Our question is which of 8 crystals that contain silver has a density equal to 5.26 g/cm³, within a tolerance of 0.10 g/cm³. We answer it by calculating one candidate at a time, with LDA in GPAW 26.7.0. The following table lists the known mean atomic mass of each crystal.

```
candidate   structure  mean atomic mass (u)
Ba2AgAuAs2      P-6m2                   122
Al3Co2Ag       P4/mmm                    51
Sc3AgN          Pm-3m                    51
LiGa2AgSe4        I-4                    71
Li2AgSn         F-43m                    60
Li2InAg         F-43m                    59
Co2CuAg          Pmm2                    72
Al6Ag             R-3                    39
```

To choose among the candidates, we can draw on earlier results for crystals that contain silver. In these, crystals with a higher mean atomic mass mostly have a higher density. To begin with, we calculate Al6Ag and find a density of 4.02 g/cm³. Because this is too low, the next run is for Li2AgSn, a crystal with a higher mean atomic mass (60 u). It yields 6.11 g/cm³. Because this is too high, the next run is for Sc3AgN, a crystal with a lower mean atomic mass (51 u). It yields 5.26 g/cm³. With this result we have found the crystal we were looking for, and no further candidates need to be examined.